**Pressure as a route to a target density in TeSO6 (R-3)**

Which pressure gives TeSO6 (R-3) a density of 5.49 g/cm³, within 0.01 g/cm³, is determined here by calculations with TPSS in VASP. Runs could be performed at 0, 1.5, 3 and 4.5 GPa and at no other settings.

The search begins at 0 GPa, which gives 5.42 g/cm³. The value so far was too low. Since pressure raises the density, the next run moved to 1.5 GPa, which gave 5.49 g/cm³. The result falls within the tolerance, which concluded the search.